For HfO2 (Pnma), I want to know at which strain along [010] under uniaxial stress the maximum zone-centre phonon frequency without LO shift equals 711.9 cm⁻¹ to within 0.5 cm⁻¹. I run the unnamed code with r2SCAN at a series of settings to find out. For this question I am limited to the settings -3, -2, -1 and 0 %, and I cannot place runs between them.

I started at 0 %, which gives 706.0 cm⁻¹. First run: extreme setting, value too low. Remaining settings lie on one side. Run at -1 % gives 708.7 cm⁻¹. The linear estimate from the last two runs is about -2.2 %. At -2 %, the nearest setting I can use, the result is 711.7 cm⁻¹. This result lies within the tolerance, and I ended the search at this point.